For SnS2 (CdI2 type), the biaxial strain in the (0001) plane is sought at which the mean nearest-neighbour distance comes to 2.588 Å, with a tolerance of 0.001 Å. Each run is a PET-OMat-S+D3(BJ) calculation in UPET. Calculations are available only at -1, -0.5, 0, +0.5 and +1 %.

A first calculation at 0 % yields 2.582 Å. It is known that stretching a crystal usually moves its atoms apart. Given a result that is too low, the search continued with +0.5 %, which gave 2.587 Å. With this result inside the tolerance, the search is complete.